Determination of the strain along [100] under uniaxial stress at which PdPt3 (Cmmm) attains a target transverse strain

Calculations with PBEsol in VASP were used to find the strain along [100] under uniaxial stress that brings the transverse strain of PdPt3 (Cmmm) to 0.301 % within 0.040 %. Within this data set, the setting takes the values -1, -0.5, +0.5 and +1 % only.

A first run was made at +1 %. It gives -0.381 %. It is known that a crystal that is stretched in one direction usually shrinks across it. As the value so far is too low, the next run used -0.5 % and yielded 0.188 %. A linear estimate based on the last two runs gives about -0.80 %. Of the available settings, -1 % is closest. It yields 0.371 %. Between the adjacent settings -1 % and -0.5 % the result passes the target of 0.301 %, but at neither setting is it within the tolerance. The best available setting is -1 % (0.371 %). Interpolating linearly gives approximately -0.81 %.